Finding the strain along [110] under uniaxial stress at which SnO2 (I4_1/amd) reaches a chosen volume per atom

We wish to determine the strain along [110] under uniaxial stress that brings the volume per atom of SnO2 (I4_1/amd) to 13.14 Å³, to within 0.01 Å³. The calculations are made in LAMMPS with rigid-ion Morse. The available settings are limited to -3, -2, -1 and 0 %, and the answer must be sought among these.

To begin with, we try -2 %, and the result is 13.16 Å³. Our result is too high, and we use what is known to decide the next step. As stretching a crystal usually gives it more volume, the appropriate setting is -3 %. With it we obtain 13.13 Å³. The result meets the target of 13.14 Å³ within the tolerance, and no further runs are needed.